The aim is to identify, from 15 films with (11-20) faces, a crystal whose electron affinity equals 4.11 eV with a tolerance of 0.04 eV. Candidates are calculated one after another with LDA in CP2K. Prior to these calculations, all structures were relaxed using PBE. Earlier calculations provide the band gap for every candidate, as summarised in the following table.

```json
[
  {"candidate": "MgZnSeS(11-20)", "crystal structure": "P3m1", "film": "8.1 Å", "band gap (eV)": 2.398},
  {"candidate": "SiSn(11-20)", "crystal structure": "P3m1", "film": "6.4 Å, H-capped", "band gap (eV)": 1.257},
  {"candidate": "Cd3SeS2(11-20)", "crystal structure": "P3m1", "film": "6.4 Å", "band gap (eV)": 1.531},
  {"candidate": "CdPbTeSe(11-20)", "crystal structure": "R3m", "film": "4.4 Å", "band gap (eV)": 1.951},
  {"candidate": "MgSiN2(11-20)", "crystal structure": "P3m1", "film": "4.7 Å", "band gap (eV)": 1.492},
  {"candidate": "ZnS(11-20)", "crystal structure": "R3m", "film": "7.7 Å", "band gap (eV)": 2.405},
  {"candidate": "Sn2TeSe(11-20)", "crystal structure": "R-3m", "film": "8.8 Å", "band gap (eV)": 0.660},
  {"candidate": "CdSiAs2(11-20)", "crystal structure": "R3m", "film": "8.3 Å", "band gap (eV)": 0.331},
  {"candidate": "InAlSb2(11-20)", "crystal structure": "P3m1", "film": "6.8 Å", "band gap (eV)": 0.517},
  {"candidate": "MgZnO2(11-20)", "crystal structure": "R3m", "film": "6.5 Å", "band gap (eV)": 1.877},
  {"candidate": "ZnCdHgS3(11-20)", "crystal structure": "P3m1", "film": "4.1 Å", "band gap (eV)": 1.872},
  {"candidate": "AlGa2P3(11-20)", "crystal structure": "P3m1", "film": "3.9 Å", "band gap (eV)": 1.953},
  {"candidate": "Zn5Te2Se2S(11-20)", "crystal structure": "R3m", "film": "4.1 Å", "band gap (eV)": 2.477},
  {"candidate": "Al2GaIn2As5(11-20)", "crystal structure": "R3m", "film": "8.4 Å", "band gap (eV)": 1.116},
  {"candidate": "CdSnTe3(11-20)", "crystal structure": "R3m", "film": "4.4 Å", "band gap (eV)": 1.022}
]
```

Earlier results for films with (11-20) faces indicate that those with a larger band gap mostly have a smaller electron affinity, and this trend guides the choice of candidates. We begin with CdPbTeSe(11-20), for which the electron affinity is 3.49 eV. Since the result lies below the target, the next candidate should have a smaller band gap. The choice is Sn2TeSe(11-20) (0.660 eV), giving 4.24 eV. A linear estimate based on the two latest results gives a band gap of about 0.884 eV. The closest remaining crystal, CdSnTe3(11-20) (1.022 eV), yields 4.23 eV. The result is above the target, so SiSn(11-20), with a larger band gap of 1.257 eV, is calculated next and gives 3.56 eV. From a linear estimate through the last two points, the target should lie at a band gap of approximately 1.064 eV. We therefore calculate Al2GaIn2As5(11-20) (1.116 eV), the nearest remaining candidate, obtaining 4.08 eV. Agreement with 4.11 eV is achieved within the tolerance, identifying this crystal as the one sought.